A search of crystals that contain antimony for a given maximum zone-centre phonon frequency without LO shift

The search covers 9 crystals that contain antimony for a maximum zone-centre phonon frequency without LO shift of 460.90 cm⁻¹ ± 10.00 cm⁻¹. Each candidate is calculated separately with PET-MAD-S 1.6 in UPET 0.3.1.

The volume per atom of each candidate is known from earlier calculations and is listed below.

```
candidate    structure  volume per atom (Å³)
WSbO5             Pnma                16.575
AlSbP2              Cm                24.906
Ga2SbP             R3m                24.428
Al3BSb4           Amm2                26.505
Al2Ga2SbAs3       Amm2                24.409
K3Sb          P6_3/mmc                43.245
InBSbAs             Pm                22.857
AlGaSbP           P3m1                24.770
In3SbAsP          P3m1                29.519
```

For crystals that contain antimony, earlier results link a larger volume per atom to a lower maximum zone-centre phonon frequency without LO shift in most cases. This trend guides which candidate comes next.

1. The first candidate is InBSbAs, with a maximum zone-centre phonon frequency without LO shift of 541.99 cm⁻¹.
2. To bring the value down, AlSbP2 (volume per atom 24.906 Å³, so larger) is tried: 456.70 cm⁻¹.

The target is met within the tolerance, and this crystal ends the search.